# Tuning the mean nearest-neighbour distance of HfGeSe (P4/nmm) through the thickness of a film with (100) faces

To find the thickness of a film with (100) faces at which HfGeSe (P4/nmm) has a mean nearest-neighbour distance of 2.65 Å, within 0.01 Å, a series of MACE-MPA-0 calculations was run in MACE. Only the settings 3.7, 7.4, 11.1 and 14.7 Å were available for the runs.

At 7.4 Å, the first calculation gives a value of 2.67 Å.

The result exceeds the target, and one run is not enough to tell which way to go. At 11.1 Å, the second run yields 2.69 Å.

The last step took the value further from the target, so 3.7 Å, on the other side, is tried next, with a result of 2.65 Å.

Since this falls within the tolerance, the search is finished.